### Finding a crystal with a set static permittivity among crystals of space group P4mm

Which of 9 crystals of space group P4mm has a static permittivity of 16.9, within 2.0? The static permittivity is calculated with PBEsol in Quantum ESPRESSO 7.5, one candidate at a time. Table: minimum direct gap of each candidate, from earlier calculations.

```
candidate  minimum direct gap (eV)
Ba2HfTiO6                      2.5
CsNbO3                         2.6
RbNbO3                         2.6
Ba2ZrTiO6                      2.4
MgZnO2                         2.9
Sr2H2BrCl                      3.7
Ba2IClF2                       4.3
LiNbO3                         2.6
CsKHCl                         3.2
```

Guide for the choice: in earlier results for crystals of space group P4mm, the static permittivity was mostly lower where the minimum direct gap was larger.

We start with RbNbO3 and obtain 29.3. The result is above the target. We move to a larger minimum direct gap and take MgZnO2 (2.9 eV), which gives 16.4. This crystal matches the target value 16.9, so the search stops after two runs.